At which biaxial strain in the (100) plane does the strain normal to the plane of In2CuSn2 (C2/c) come to −0.636 %, within 0.100 %? We run PBEsol calculations in SIESTA to find out. At present the workflow accepts just the settings -1, -0.5, +0.5 and +1 %.

The first run, at −1 %, gives 0.756 %. The result so far is too high. Since a crystal that is stretched in a plane usually gets thinner across it, the search moves to −0.5 %, which gives 0.399 %.

By a linear estimate, the target lies at about +0.95 %. The run at +1 %, the nearest available setting, gives −0.836 %. The results at −0.5 % and +1 % bracket the target. We therefore try +0.5 %, between the two, and get −0.351 %. The search ends without a match. Settings +0.5 % and +1 % are neighbours and enclose −0.636 %, yet both miss the tolerance. Of the two, +1 % gives the closer value, −0.836 %, and a linear estimate places the target near +0.79 %.

The following table collects every run from the steps above in the order we carried them out.

```
strain (%)  normal strain (%)
−1                      0.756
−0.5                    0.399
1                      −0.836
0.5                    −0.351
```